The question here is what strain along [110] under uniaxial stress brings the volume per atom of SnO2 (rutile) to 12.71 Å³, to within 0.01 Å³. Calculations with BEEF-vdW in VASP answer it. Calculations were possible at -0.8, 0, +0.8 and +1.6 %, and at no other settings.

At -0.8 % the result is 12.63 Å³.

Stretching a crystal usually gives it more volume. Given that the value is too low, 0 % is the sensible next setting, and it gives 12.71 Å³.

That meets the target of 12.71 Å³ within the tolerance. The search is finished.